Question: at which pressure does the density of WSnO5 (Cc) reach 7.777 g/cm³, within 0.020 g/cm³? Calculations with r2SCAN in VASP are used to answer it. The settings at which a run can be performed are 0, 2, 4 and 6 GPa, and no intermediate values are available.

Starting point: 0 GPa, with a result of 7.538 g/cm³. 2 GPa is chosen next because the value so far is too low and pressure raises the density. It gives 7.668 g/cm³. The last two runs define a straight line that meets the target at about 3.7 GPa. At 4 GPa, the nearest setting available, the result is 7.787 g/cm³. The result matches 7.777 g/cm³ within the tolerance. The search ends here.